## Locating a desired value of reflectance at 589 nm among crystals of space group Cc

Which of 8 crystals of space group Cc comes to a reflectance at 589 nm of 20.60 %, within 0.40 %, was determined through successive r2SCAN calculations in VASP 6.6.1, one candidate per run. Values of the band gap from earlier calculations are available for all candidates and are given in the table.

```json
[
  {"candidate": "Cu2SiSe3", "band gap (eV)": 0.69},
  {"candidate": "Cu2GeS3", "band gap (eV)": 0.45},
  {"candidate": "In2S3", "band gap (eV)": 2.10},
  {"candidate": "Al2TeSeS", "band gap (eV)": 3.03},
  {"candidate": "Ga2TeSeS", "band gap (eV)": 2.24},
  {"candidate": "AlGaTeSeS", "band gap (eV)": 2.27},
  {"candidate": "Ga2S3", "band gap (eV)": 2.33},
  {"candidate": "GaInS3", "band gap (eV)": 1.82}
]
```

Earlier results for crystals of space group Cc show that those with a larger band gap mostly have a lower reflectance at 589 nm, and this trend guided the choice.

1. Starting with Ga2S3, the calculation gives a reflectance at 589 nm of 19.65 %.
2. Since the value falls short of the target, the next candidate is In2S3, whose band gap is smaller at 2.10 eV. Its result is 20.52 %.

Its result meets the target of 20.60 % within the tolerance, which identifies it as the crystal sought.